At what pressure does the density of states near the Fermi level of Ti4CdP4S (I4/mmm) reach 0.678 states/eV per atom, within 0.009 states/eV per atom? Calculations with PBEsol in VASP 6.6.1 answer this. Calculations can be done for 0, 4, 8 and 16 GPa and for no other setting.

The first run, at 0 GPa, gives 0.751 states/eV per atom. The result is too high, and the first run sat at the edge of the range. So only one direction is left. Running 8 GPa gives 0.633 states/eV per atom. By a linear estimate, the target lies at about 4.9 GPa. The closest available setting is 4 GPa, and it gives 0.680 states/eV per atom. Close enough to the target of 0.678 states/eV per atom. The search ends after three runs.

Below is every run so far, listed in order of execution.

```
pressure (GPa)  DOS within 0.2 eV of the Fermi level (states/eV per atom)
0                                                                   0.751
8                                                                   0.633
4                                                                   0.680
```